The aim is to find the pressure at which the mean nearest-neighbour distance of SrO (rock salt) comes to 2.5434 Å, within 0.0050 Å. Calculations with rigid-ion Morse in LAMMPS 22 Jul 2025 are used for this. Runs can be carried out at the following settings only: 0, 3, 6, 9 and 12 GPa.

The search begins at 0 GPa, with a result of 2.5726 Å. The value obtained is too high. Physically, pressure usually brings the atoms closer together. The search accordingly proceeds to 6 GPa, with a result of 2.5162 Å. From a straight line through the last two points, about 3.1 GPa is expected to meet the target. The nearest setting is 3 GPa, and it gives 2.5419 Å. This value meets the tolerance, and no further runs are needed.

The following table gives every run described so far, in order of execution.

| pressure (GPa) | mean nearest-neighbour distance (Å) |
|---|---|
| 0 | 2.5726 |
| 6 | 2.5162 |
| 3 | 2.5419 |